## The biaxial strain in the (100) plane required for a chosen density in Zn6Cd2TeSeS6 (Pm)

Question: at which biaxial strain in the (100) plane does the density of Zn6Cd2TeSeS6 (Pm) reach 4.631 g/cm³, within 0.008 g/cm³? We answer it with calculations using PBEsol in VASP. The available settings are 0, +1, +2 and +3 %. There are no runs at any other setting.

The first calculation, at +2 %, yields 4.682 g/cm³. We know that stretching a crystal usually lowers its density. With the current value too high, that points to +3 %, and the run there gives 4.629 g/cm³. That is within the tolerance, so the search stops here. Interpolated between the runs, the setting for exactly 4.631 g/cm³ is about +2.96 %.